## Identifying a crystal with a target defect formation energy among oxygen interstitials

The task was to identify which of 11 oxygen interstitials has a defect formation energy of -4.616 eV within 0.100 eV. The defect formation energy was computed successively for individual candidates with PBEsol in VASP.

Values of the maximum shift of a host atom from earlier calculations are collected for all candidates in the following table.

```json
[
  {"candidate": "MgGeN2", "crystal structure": "P3m1", "defect": "O interstitial, +2% biaxial strain in the (0001) plane, cell of 37 atoms", "max. shift of a host atom (Å)": 0.62},
  {"candidate": "BN", "crystal structure": "wurtzite", "defect": "O interstitial, cell of 37 atoms", "max. shift of a host atom (Å)": 0.61},
  {"candidate": "GaInN2", "crystal structure": "P3m1", "defect": "O interstitial, cell of 37 atoms", "max. shift of a host atom (Å)": 0.61},
  {"candidate": "Ga2InP3", "crystal structure": "P3m1", "defect": "O interstitial, cell of 25 atoms", "max. shift of a host atom (Å)": 0.47},
  {"candidate": "Hf4Si2GeSnO16", "crystal structure": "P-4m2", "defect": "O interstitial, cell of 25 atoms", "max. shift of a host atom (Å)": 0.77},
  {"candidate": "AlGa2N3", "crystal structure": "Imm2", "defect": "O interstitial, cell of 31 atoms", "max. shift of a host atom (Å)": 0.61},
  {"candidate": "ZrHfTiGeO8", "crystal structure": "I-4", "defect": "O interstitial, cell of 25 atoms", "max. shift of a host atom (Å)": 0.69},
  {"candidate": "CaSeO4", "crystal structure": "P6_222", "defect": "O interstitial, cell of 37 atoms", "max. shift of a host atom (Å)": 1.43},
  {"candidate": "AlGa2As3", "crystal structure": "Imm2", "defect": "O interstitial, cell of 31 atoms", "max. shift of a host atom (Å)": 0.48},
  {"candidate": "Zr2N", "crystal structure": "P4_2/mnm", "defect": "O interstitial, cell of 25 atoms", "max. shift of a host atom (Å)": 0.21},
  {"candidate": "KNbO3", "crystal structure": "R3m", "defect": "O interstitial, cell of 36 atoms", "max. shift of a host atom (Å)": 0.67}
]
```

Earlier results establish a tendency within oxygen interstitials: those with a larger maximum shift of a host atom mostly have a higher defect formation energy. The candidates were chosen with this in mind.

The first candidate, the O interstitial in AlGa2As3, gives a defect formation energy of -1.657 eV.

To lower the result, we selected a crystal with a smaller maximum shift of a host atom: the O interstitial in Zr2N, at 0.21 Å. Its calculation yields -4.670 eV.

This agrees with the target of -4.616 eV within the tolerance, so this crystal is the one sought, identified after two runs.